## Finding the biaxial strain in the (100) plane at which HfTiO4 (Pmc2_1) reaches a target strain normal to the plane

The strain normal to the plane of HfTiO4 (Pmc2_1) should come to 0.19 %, within 0.04 %. Calculations in UPET with PET-OMAD-S show at which biaxial strain in the (100) plane this happens. Runs are possible only at -1.5, -0.75, +0.75 and +1.5 %.

We start at +0.75 % and get −0.38 %.

Because a crystal that is stretched in a plane usually gets thinner across it, a value that is too low calls for a step toward −0.75 %. That run yields 0.10 %.

The direction is right, but the step is too short. At −1.5 %, the value becomes 0.21 %.

The value falls within the tolerance. No further run is needed.

By interpolation between the runs, exactly 0.19 % would lie near −1.364 %.